The question is which of 13 crystals that contain aluminium has a formation energy of -3.35 eV/atom, within 0.10 eV/atom. I answer it by calculating the candidates one after another with LDA in GPAW 26.7.0. For each candidate, the volume per atom from earlier calculations is listed below.

| candidate | structure | volume per atom (Å³) |
|---|---|---|
| Al2O3 | C2/m | 9.257 |
| Al8Ni6CuPt | Pmmm | 11.871 |
| Al2CuIr | P-6m2 | 13.467 |
| AlGaIn2Sb4 | Pmm2 | 30.441 |
| InAlSb2 | P3m1 | 30.630 |
| AlSb | wurtzite | 28.335 |
| Al5Mo | R-3c | 14.861 |
| Al2InAs2P | I-4m2 | 23.034 |
| AlGaTeSe | P3m1 | 26.385 |
| NbAlRu2 | Heusler | 14.051 |
| AlAu2 | I4/mmm | 15.926 |
| NaAlS2 | I4_1/amd | 17.273 |
| AlInO3 | P6_3/mmc | 10.630 |

Earlier results for crystals that contain aluminium show that those with a larger volume per atom mostly have a higher formation energy, and I used this to guide my choice.

First I calculated Al2InAs2P, and the formation energy is -0.41 eV/atom.

Since the result is too high, I moved to AlInO3, whose volume per atom is smaller at 10.630 Å³. The result is -2.62 eV/atom.

The value is above the target. I therefore chose Al2O3, with its smaller volume per atom of 9.257 Å³, and got -3.35 eV/atom.

With this result, I have found the crystal I was looking for, after three runs.